Which of the crystals that contain tin has the wanted band gap

Among 9 crystals that contain tin, which one has a band gap of 0.5 eV, within 0.1 eV? mBEEF calculations in VASP are run for one candidate at a time. The crystal structures come from an earlier relaxation with r2SCAN.

For every candidate, the mean atomic mass is already known. It is listed below.

```
candidate  structure  mean atomic mass (u)
Cu5AuSn2        Pmm2                 94.02
Ge3Sn2C         P3m1                 77.89
Au5Sn            R32                183.93
Si3Sn           Fmm2                 50.74
Cu2ZnSnS4      P-42m                 54.93
ZnSnAs2        I-42d                 83.48
NiCu5Sn2        Pmm2                 76.73
SnS             Pnma                 75.38
TiSnS4         P-4m2                 49.14
```

For crystals that contain tin, earlier results indicate that the band gap is mostly smaller where the mean atomic mass is higher. The search uses this to decide which candidate to try.

NiCu5Sn2 is calculated first. It gives 0.0 eV. This is too low. The next candidate is TiSnS4, whose mean atomic mass is lower, at 49.14 u. It gives 0.8 eV. Linear estimate: a mean atomic mass of about 59.49 u. Nearest remaining candidate: Cu2ZnSnS4, with 54.93 u. Result: 0.2 eV. Below the target. A lower mean atomic mass is needed, so Si3Sn comes next, with 50.74 u. Its result is 0.5 eV. This crystal meets the target. Done.